# Solving for share of P replaced by N: the bulk modulus of TaNbP2 (C2)

The task: find the share of P replaced by N at which TaNbP2 (C2) has a bulk modulus of 283.25 GPa, to within 4.00 GPa. We compute with PET-OMAD-S in UPET 0.3.1. The set of possible settings consists of 33.3, 66.7, 83.3 and 100 % and nothing in between.

At 100 %, the first calculation yields 304.69 GPa. The run at the extreme setting returns a value above the target. This leaves settings on one side only, and the next candidate there is 66.7 %. It yields 255.88 GPa. Through the last two results, a straight line hits the target near 85 %. At 83.3 %, the nearest setting we can use, we get 285.43 GPa. That is close enough to the target 283.25 GPa, and the search ends. It takes three runs in total.

Here are all the runs from the steps above, listed in the order in which they run.

| share replaced (%) | bulk modulus (GPa) |
|---|---|
| 100 | 304.69 |
| 66.7 | 255.88 |
| 83.3 | 285.43 |